Calculations with SevenNet-l3i5 in SevenNet serve to find the share of N replaced by P at which the lattice parameter a of WN (WC type) equals 2.875 Å within 0.020 Å. Runs could be performed at 0, 33.3, 66.7, 83.3 and 100 % and at no other settings.

A first calculation at 66.7 % gives 3.069 Å. The value is too high, but one run cannot show the direction. A second run at 83.3 % gives 3.137 Å.

Drawn through the last two runs, a straight line meets the target at about 19 %. The next run is at 33.3 %, the nearest setting, and gives 2.987 Å. The last step went the right way but not far enough, so the next run is at 0 %. It gives 2.872 Å. This falls within the tolerance, which concludes the search.

In order of execution, the runs are as follows.

```
share replaced (%)  a (Å)
66.7                3.069
83.3                3.137
33.3                2.987
0                   2.872
```